# Which of the lead-doped crystals has the wanted substitution energy

The question is which of these 14 lead-doped crystals has a substitution energy of 0.94 eV, within 0.10 eV. The substitution energy is calculated with MACE-MPA-0 in MACE, one candidate at a time.

Here is the change in volume per atom of each candidate, taken from earlier calculations:

```
candidate	crystal structure	defect	change in volume (%)
AlIn3P4	P-42m	Pb-doped, −2.4% biaxial strain in the (001) plane, cell of 32 atoms	1.98
Al3Ag	Cmmm	Pb-doped, cell of 32 atoms	3.37
GeTe	R3m	Pb-doped, cell of 54 atoms	1.02
NaScO2	R-3m	Pb-doped, +4.5% biaxial strain in the (0001) plane, cell of 28 atoms	2.83
SrYCuSe3	Cmcm	Pb-doped, cell of 36 atoms	2.93
LaBiTeO2	I4mm	Pb-doped, cell of 25 atoms	1.90
SrIn2As2	P6_3/mmc	Pb-doped, cell of 30 atoms	1.77
TaNbC2	P-6m2	Pb-doped, cell of 36 atoms	1.73
GaInAs2	R3m	Pb-doped, cell of 28 atoms	1.11
AlIn4Sb5	Cm	Pb-doped, cell of 30 atoms	0.95
TiTaMo6	P4/mmm	Pb-doped, cell of 32 atoms	1.35
Li3TlTe3	Pm-3m	Pb-doped, cell of 56 atoms	0.23
Au4SnBi	R3	Pb-doped, cell of 24 atoms	-0.10
GaInSb2	R3m	Pb-doped, cell of 32 atoms	0.86
```

Earlier results for lead-doped crystals show that those with a larger change in volume per atom mostly have a higher substitution energy. That guides the choice of the next candidate. First up is Pb-doped Li3TlTe3. Its substitution energy comes out at -0.12 eV. Since the value falls short, a candidate with a larger change in volume per atom comes next. That is Pb-doped AlIn4Sb5 (0.95 %), which gives 0.64 eV. The straight line through the two most recent results crosses the target at a change in volume per atom of about 1.23 %. Pb-doped GaInAs2, at 1.11 %, is the closest candidate left and gives 1.01 eV. That result is within the tolerance of the target, so this is the crystal the search was after.